This search asks at which pressure ScTaO4 (P-4m2) reaches a volume per atom of 10.479 Å³, within 0.020 Å³. UPET 0.3.1 with PET-OMat-S supplies the values. Only the settings 0, 3, 6 and 9 GPa are available for a run, and the search stays within them.

The first run, at 9 GPa, gives 10.334 Å³. At this point the value is too low. The next run uses 6 GPa, because pressure lowers the volume per atom, and it gives 10.483 Å³. This meets the target: at 6 GPa, the value is 10.483 Å³. In total, the search needs two runs.